Matching a wanted maximum gap near the Fermi level within arsenic-doped crystals: a computational search

Among 12 arsenic-doped crystals, we look for a maximum gap near the Fermi level of 2.085 eV, allowing 0.070 eV. Candidates are calculated one after another with LDA in VASP. Earlier calculations provide the following changes in volume per atom for the candidates.

```json
[
  {"candidate": "SrCaO2", "crystal structure": "R-3m", "defect": "As-doped, cell of 28 atoms", "change in volume (%)": 5.84},
  {"candidate": "CsPt2Se3", "crystal structure": "R-3m", "defect": "As-doped, cell of 24 atoms", "change in volume (%)": 0.40},
  {"candidate": "ZnCdSe2", "crystal structure": "P3m1", "defect": "As-doped, cell of 36 atoms", "change in volume (%)": -0.34},
  {"candidate": "AlN", "crystal structure": "wurtzite", "defect": "As-doped, cell of 36 atoms", "change in volume (%)": 4.77},
  {"candidate": "Al2CS", "crystal structure": "R3m", "defect": "As-doped, −2% biaxial strain in the (0001) plane, cell of 28 atoms", "change in volume (%)": 1.31},
  {"candidate": "LiTaO3", "crystal structure": "R3c", "defect": "As-doped, cell of 40 atoms", "change in volume (%)": 2.41},
  {"candidate": "Mg3SeS2", "crystal structure": "P3m1", "defect": "As-doped, cell of 24 atoms", "change in volume (%)": 1.75},
  {"candidate": "Mg3P2", "crystal structure": "Ia-3", "defect": "As-doped, cell of 40 atoms", "change in volume (%)": 0.55},
  {"candidate": "Zn8SeS7", "crystal structure": "P3m1", "defect": "As-doped, cell of 48 atoms", "change in volume (%)": 0.48},
  {"candidate": "CeOs4P12", "crystal structure": "Im-3", "defect": "As-doped, cell of 34 atoms", "change in volume (%)": 0.73},
  {"candidate": "Al2Ga2SbP3", "crystal structure": "R3m", "defect": "As-doped, cell of 32 atoms", "change in volume (%)": -1.59},
  {"candidate": "WSe2", "crystal structure": "P6_3/mmc", "defect": "As-doped, −0.5% biaxial strain in the (0001) plane, cell of 24 atoms", "change in volume (%)": -1.56}
]
```

Earlier results for arsenic-doped crystals show that those with a larger change in volume per atom mostly have a larger maximum gap near the Fermi level, which guides our choice among them.

Our first calculation, for As-doped Mg3P2, yields 1.459 eV.

The value is too low, and As-doped Mg3SeS2, having a larger change in volume per atom of 1.75 %, is therefore examined. It gives 1.960 eV.

A linear estimate from the last two points suggests a change in volume per atom near 2.05 %. Of those left, As-doped LiTaO3, at 2.41 %, comes closest and yields 2.076 eV.

This crystal fits the search, and no further candidates need to be checked.